We searched among 16 crystals of two elements for one with a minimum direct gap of 9.2 eV, within 0.3 eV, calculating the minimum direct gap of one candidate at a time with mBJ in VASP. Before these calculations, the crystal structures had been relaxed with PBE.

The table below listed the candidates with their mean atomic mass, which was known before the search began.

```
candidate    structure  mean atomic mass (u)
Bi2O3             R-3c                 93.19
Ga2S3             R-3c                 47.13
GeS          rock salt                 52.34
Al2O3             C2/m                 20.39
YF3              Fm-3m                 36.48
Al2O3             R-3c                 20.39
SiGe5            P-62m                 65.21
GaSb       zinc blende                 95.74
GeO2          P4_12_12                 34.88
SiO2               R32                 20.03
ZnS             P6_3mc                 48.72
Si3C                P3                 24.07
ZrO2          I4_1/amd                 41.07
TiO2              Pbca                 26.62
SrTe         rock salt                107.61
SnO2              C2/c                 50.24
```

The choice was guided by earlier results for crystals of two elements: among them, a higher mean atomic mass mostly came with a smaller minimum direct gap.

The search started with YF3. Its minimum direct gap was 7.0 eV. The value lay below the target, so the search moved to a lower mean atomic mass. For SiO2, with 20.03 u, the calculation gave 9.0 eV. For SiO2, the calculation gave 9.0 eV, which met the target of 9.2 eV.